### Finding the biaxial strain in the (10-10) plane that gives Mn3Ir (P6_3/mmc) its wanted density

Calculations with PET-OMAD-S in UPET tell us at which biaxial strain in the (10-10) plane the density of Mn3Ir (P6_3/mmc) equals 13.038 g/cm³ within 0.020 g/cm³. The available runs use 0, +0.8, +1.6 and +2.4 %, and nothing lies in between.

At 0 %, the first calculation yields 13.177 g/cm³.

At this point the value is too high. The next run uses +0.8 %, because stretching a crystal usually lowers its density, and it gives 13.050 g/cm³. That is close enough to the target of 13.038 g/cm³, and the search ends here.